Which biaxial strain in the (110) plane gives GeO2 (rutile) the wanted band gap

The task is to find the biaxial strain in the (110) plane at which GeO2 (rutile) has a band gap of 1.08 eV, to within 0.03 eV. The calculations use PBE in Quantum ESPRESSO. The choice of settings is limited to 0, +0.75, +1.5 and +2.25 %.

The search begins at 0 %, with a result of 1.24 eV. The first result, taken at an end of the range, was too high. This leaves only one direction open. Running with +1.5 % gives 0.88 eV. The linear estimate from the last two runs is about +0.67 %. We use the closest setting, +0.75 %, and get 1.06 eV. This falls within the tolerance. The search is complete after three runs.